# Finding a target phonon-limited electron mobility at 300 K among crystals of space group Cmmm

Which of 9 crystals of space group Cmmm has a phonon-limited electron mobility at 300 K of 184 cm²/(V s), within 7 cm²/(V s)? To find out, the phonon-limited electron mobility at 300 K is calculated with r2SCAN in VASP 6.6.1 for one candidate at a time. For the mobility, the bands were fitted to HSE06 in VASP, and the electron–phonon couplings come from a GGA in Quantum ESPRESSO.

Earlier calculations provide the band gap of every candidate. These values are collected in the following table.

```
candidate  band gap (eV)
ZrSnO4              2.81
Sc3GaN4             0.90
Sc2AlInN4           1.34
ScSbO4              2.25
Sc3InN4             1.17
HfGeO4              2.24
YSc2InN4            1.16
HfSnO4              3.03
MgCd3O4             0.45
```

We know from earlier results that, within crystals of space group Cmmm, a larger band gap usually comes with a lower phonon-limited electron mobility at 300 K, and we let this guide the choice.

Our first calculation is for MgCd3O4, and the result is 355 cm²/(V s). To bring the value down, the next candidate is HfGeO4, with a larger band gap, namely 2.24 eV. Its result is 210 cm²/(V s). The linear estimate from the last two results is a band gap of about 2.56 eV. Among the remaining crystals, ZrSnO4, with 2.81 eV, is nearest, and its value is 178 cm²/(V s). This crystal therefore meets the target of 184 cm²/(V s) within the tolerance, and the search ends after three runs.